# A screen of crystals of space group P4/mmm for a chosen minimum direct gap

Among 9 crystals of space group P4/mmm, we look for a minimum direct gap of 3.76 eV, give or take 0.08 eV. The candidates are calculated one after another using revTPSS in VASP 6.6.1. The table below lists the formation energy for every candidate, taken from earlier calculations.

```
candidate  formation energy (eV/atom)
Ba2TaAlO6                      -3.024
Ca2TaAlO6                      -3.024
KLaTi2O6                       -3.095
KLaZr2O6                       -3.225
KLaHf2O6                       -3.314
Mg2TaAlO6                      -2.508
KLaSn2O6                       -2.178
TaAlPb2O6                      -2.233
Pb4Se3S                        -0.568
```

Earlier results for crystals of space group P4/mmm show that those with a higher formation energy mostly have a smaller minimum direct gap. We use this to guide the choice. The search begins with TaAlPb2O6, which gives 1.41 eV. We need to go up, so we try a lower formation energy: KLaHf2O6 at -3.314 eV/atom, which gives 3.74 eV. This is close enough, so the search ends with this crystal after two runs.